### Reaching a set minimum direct gap in InP (zinc blende) by changing the biaxial strain in the (001) plane

For InP (zinc blende), which biaxial strain in the (001) plane brings the minimum direct gap to 0.37 eV, within 0.01 eV? We calculate it with PBEsol, using GPAW 26.7.0. The settings we can actually compute are -1, 0, +1 and +2 %, and no others.

The first run, at 0 %, gives 0.59 eV. That is too high. One run does not tell us which way to go, so we try +1 % next and get 0.48 eV. Fit a straight line to the last two results and the target lands at roughly +2.0 %. At +2 %, the nearest setting, we get 0.37 eV. The result matches 0.37 eV within the tolerance, which ends the search after three runs.